I wanted to find the strain along [0001] under uniaxial stress at which Zr6CN3 (R3) had a volume per atom of 14.182 Å³, to within 0.008 Å³, and ran LDA calculations in CP2K 2026.2 to find it. The calculations could only be run at 0, +0.75, +1.5 and +2.25 %.

I started at 0 %, which gave 14.031 Å³. The result so far was too low, and stretching a crystal usually gives it more volume. That pointed to +1.5 % as the next setting, which gave 14.133 Å³.

A linear estimate from the previous two points gave about +2.22 %. I ran the nearest available setting, +2.25 %, which gave 14.184 Å³. Since that was close enough to 14.182 Å³, no further runs were needed.